The question here is which of the 15 films that contain magnesium comes to a surface energy of 0.785 J/m², to within 0.080 J/m². Calculations are done one candidate at a time, with PET-OMat-S in UPET 0.3.1.

Earlier calculations give the following values of mean nearest-neighbour distance for the candidates:

| candidate | crystal structure | film | mean nearest-neighbour distance (Å) |
|---|---|---|---|
| Mg2ZnNiSn2(11-20) | R3m | 8.7 Å | 2.61 |
| Mg2ZnO3(001) | Immm | 4.5 Å | 2.10 |
| Mg2Sn(111) | antifluorite | 7.8 Å | 2.89 |
| Mg3Te2S(11-20) | P-3m1 | 10.0 Å | 2.70 |
| Mg2Zn2HgTe5(11-20) | R3m | 6.8 Å | 2.70 |
| CaMgGe(110) | half-Heusler | 4.8 Å | 2.80 |
| MgGeN2(100) | Pna2_1 | 8.3 Å | 1.86 |
| MgGaAu2(10-10) | P6_3/mmc | 11.4 Å | 2.68 |
| MgZnTe2(110) | I-42d | 20.0 Å | 2.69 |
| MgCd2O3(10-10) | P-3m1 | 5.6 Å | 2.07 |
| MgCd2AsP(11-20) | P3m1 | 8.4 Å | 2.64 |
| MgAlB4(100) | Immm | 7.6 Å | 1.92 |
| MgNiO2(11-20) | R-3m | 4.5 Å | 2.06 |
| MgO(001) | rock salt | 4.2 Å | 2.13 |
| MgCuSb(110) | half-Heusler | 8.7 Å | 2.62 |

Earlier results for films that contain magnesium show that those with a larger mean nearest-neighbour distance mostly have a lower surface energy, and this guided the choice of candidates.

The search begins with Mg2Sn(111), whose surface energy comes out at 0.431 J/m².

The value is below the target, so Mg3Te2S(11-20) is chosen for its smaller mean nearest-neighbour distance of 2.70 Å. Its result is 0.486 J/m².

To bring the value up, a candidate with a smaller mean nearest-neighbour distance is needed. Mg2ZnNiSn2(11-20), whose mean nearest-neighbour distance is 2.61 Å, gives 0.789 J/m².

This crystal meets the target within the tolerance, and the search finished after three runs.